To identify a crystal with a minimum direct gap of 0.4 eV (tolerance 0.1 eV) among 9 crystals that contain silver, candidates were calculated sequentially with PBEsol in GPAW. All calculations used geometries relaxed beforehand with PBE. Known values of the mean atomic mass for all candidates are given in the following table.

```
candidate  structure  mean atomic mass (u)
AgBS2          I-42d                 45.70
TiAg2WO6          R3                 54.34
AgIO4          I-42m                 49.79
BaAg2Se2       P-3m1                102.20
CrAg6SiO8         R3                 53.46
KZrAgS3         Cmcm                 55.73
AgAu3S2         C2/m                127.15
Li2AgBr3        C2/m                 60.24
CsAgO         I4/mmm                 85.59
```

For crystals that contain silver, earlier results indicate that a higher mean atomic mass mostly goes with a smaller minimum direct gap. The next candidate is chosen on this basis. The search starts with KZrAgS3, which gives 0.8 eV. The result exceeds the target. The next candidate has a higher mean atomic mass: Li2AgBr3 (60.24 u), which gives 2.6 eV. The result for Li2AgBr3 does not follow the trend in mean atomic mass. The search is continued with this in mind. Since the value is above the target, AgAu3S2 is chosen next for its higher mean atomic mass of 127.15 u. It yields 0.5 eV. The crystal therefore matches the target, and no further candidates are needed.